Calculations at the r2SCAN level in the unnamed code are used here to find, one by one, which of 10 crystals that contain sodium has a density of 3.497 g/cm³, within 0.100 g/cm³.

For all candidates the mean atomic mass is known in advance, as the table shows.

\begin{tabular}{lr}
\hline
candidate & mean atomic mass (u) \\
\hline
NaFeO2 (C2/m) & 27.7 \\
Na2AlGaS4 (I-4) & 33.9 \\
NaBiS2 (Fdd2) & 74.0 \\
KNa2Cl3 (Immm) & 31.9 \\
NaSb2 (cubic Laves) & 88.8 \\
KNaTa2S6 (P4/mmm) & 61.6 \\
NaScZn4P4 (P2/m) & 45.3 \\
NaH2ClO (Cmcm) & 15.3 \\
NaCuAg2I4 (P-42m) & 101.2 \\
NaFe4Sb12 (Im-3) & 100.4 \\
\hline
\end{tabular}

Earlier results for crystals that contain sodium show that those with a higher mean atomic mass mostly have a higher density. This guides the choice among the candidates.

Starting with NaBiS2, the calculation gives 5.113 g/cm³. Since the result is above the target, NaScZn4P4 is chosen next for its lower mean atomic mass of 45.3 u. Its result is 4.245 g/cm³. Next, NaH2ClO is chosen, since its mean atomic mass of 15.3 u lies nearest to the 20.6 u given by a straight line through the last two results. It gives 1.831 g/cm³. From the last two results, a straight line points to a mean atomic mass of about 36.0 u. Closest to that is Na2AlGaS4, with 33.9 u, which gives 2.487 g/cm³. With four runs completed, the search comes to an end without finding the wanted crystal. Both the results and the rule behind the search point to a mean atomic mass between 33.9 u and 45.3 u. Among the candidates not yet computed, none has a value in that interval. The best result remains NaScZn4P4's, with 4.245 g/cm³.